### Solution: choosing among crystals that contain bromine by volume per atom

We look among 10 crystals that contain bromine for one with a volume per atom of 34.67 Å³, within 0.70 Å³. Each candidate is calculated separately with r2SCAN in GPAW 26.7.0.

The table lists the mean atomic mass of the candidates, which is known in advance.

```
candidate,mean atomic mass (u)
CsGeBr2Cl (Cm),80.16
Cs3HBr2 (P-6m2),93.26
TaBrO2 (P4/mmm),73.21
Ag2PdBr4 (P4/mmm),91.68
Cs2PdI2Br4 (I4/mmm),105.07
Cs2WBr6 (Fm-3m),103.23
CsSnIBrCl (Pmmm),98.77
NaBr (CsCl type),51.45
NaCu2Br3 (Cmcm),64.97
Sr2IBr3 (P-6m2),90.31
```

Among crystals that contain bromine, a higher mean atomic mass has so far mostly gone with a larger volume per atom. This guides the choice of the next candidate.

The first candidate is CsSnIBrCl, and its volume per atom comes out as 40.92 Å³. That is too high, so the next candidate has a lower mean atomic mass: Sr2IBr3, with 90.31 u. It gives 49.15 Å³. The value for Sr2IBr3 departs from the target, contrary to the guide. The mean atomic mass is evidently not the only thing that matters, so we keep searching. As the result exceeds the target, the next candidate should have a lower mean atomic mass. NaCu2Br3, with 64.97 u, yields 26.24 Å³. A straight line through the last two results puts the target at a mean atomic mass of about 74.29 u. Of the crystals left, TaBrO2 comes nearest (73.21 u), and it gives 19.62 Å³. Here the trend breaks down: TaBrO2 ends up further from the target. We keep in mind that the mean atomic mass is only a rough guide and continue. With the value too low, the next choice is CsGeBr2Cl, which has a higher mean atomic mass of 80.16 u and gives 34.81 Å³. That makes it the crystal we set out to find.